Search among crystals that contain scandium for a crystal with a prescribed minimum direct gap

It was to be determined which of 10 crystals that contain scandium has a minimum direct gap of 3.62 eV within 0.10 eV. Candidates were calculated one after the other using VASP 6.6.1 at the r2SCAN+rVV10 level. Values of mean nearest-neighbour distance from earlier calculations are collected below for all candidates.

```
candidate  structure  mean nearest-neighbour distance (Å)
ScSbTeSe2        R3m                                2.806
ScAsTe2Se        R3m                                2.792
BaSc2B2O7        R32                                1.619
Sc3AlN4         Cmmm                                2.174
ScGaN2           R3m                                1.990
YScN2            R3m                                2.143
ScInAsCl         R3m                                2.622
YScAlN3         P3m1                                2.217
YScGaN3         I4mm                                2.139
YScGaN3         Imm2                                2.199
```

For crystals that contain scandium, it was found earlier that the minimum direct gap is mostly smaller where the mean nearest-neighbour distance is larger. This trend is used in selecting candidates.

The search was started with ScInAsCl. Its minimum direct gap was found to be 1.67 eV. Since the last result was too low, a candidate with a smaller mean nearest-neighbour distance was taken. For YScN2 (2.143 Å), 2.59 eV was obtained. The value falls short of the target. Accordingly, ScGaN2, whose mean nearest-neighbour distance is smaller at 1.990 Å, was calculated next and yielded 2.64 eV. A result below the target was obtained, so BaSc2B2O7 was selected, having a smaller mean nearest-neighbour distance of 1.619 Å. The calculation gave 4.46 eV. The search was stopped after four runs. As follows from the results collected and the rule applied, the wanted crystal should have a mean nearest-neighbour distance between 1.619 Å and 1.990 Å. No candidate in this interval remains to be tried. Of the values obtained, 4.46 eV for BaSc2B2O7 came closest to 3.62 eV.